### Which of the crystals of three elements has the wanted formation energy

Of 11 crystals of three elements, I want the one whose formation energy is -0.353 eV/atom, within 0.050 eV/atom. Calculations with PBEsol in the unnamed code are done for one candidate at a time.

The mean atomic mass of each candidate is already known and is listed below.

```json
[
  {"candidate": "Mn2Co3Ni3", "structure": "P-4m2", "mean atomic mass (u)": 57.84},
  {"candidate": "NiRuSi4", "structure": "P4/mmm", "mean atomic mass (u)": 45.35},
  {"candidate": "CuAgSn2", "structure": "Pmm2", "mean atomic mass (u)": 102.21},
  {"candidate": "Si2SnO6", "structure": "C2", "mean atomic mass (u)": 30.10},
  {"candidate": "Al5AsP4", "structure": "Imm2", "mean atomic mass (u)": 33.37},
  {"candidate": "CuAg2Sn", "structure": "Pm", "mean atomic mass (u)": 99.50},
  {"candidate": "PdPtGe2", "structure": "P2_1", "mean atomic mass (u)": 111.69},
  {"candidate": "Zr2InN", "structure": "P6_3/mmc", "mean atomic mass (u)": 77.82},
  {"candidate": "ZrCrN2", "structure": "P-3m1", "mean atomic mass (u)": 42.81},
  {"candidate": "In5Sb3As2", "structure": "Imm2", "mean atomic mass (u)": 108.92},
  {"candidate": "InB2N3", "structure": "P3m1", "mean atomic mass (u)": 29.74}
]
```

The choice is guided by earlier results for crystals of three elements. In these, crystals with a higher mean atomic mass mostly also have a higher formation energy.

Al5AsP4 is calculated first and gives -0.548 eV/atom.

That is too low, so the next candidate should have a higher mean atomic mass: ZrCrN2, with 42.81 u. It gives -0.957 eV/atom.

The result for ZrCrN2 moved away from the target, against the rule of thumb, so mean atomic mass is not all that matters. The search continues. Since the value is too low, a higher mean atomic mass is needed. Zr2InN has 77.82 u and gives -1.222 eV/atom.

Against the tendency, Zr2InN moved the value away from the target. Mean atomic mass is clearly not all that counts. I continue. Since the value is too low, a higher mean atomic mass is needed. PdPtGe2 has 111.69 u and gives -0.360 eV/atom.

This is the crystal that was looked for, so the search ends here.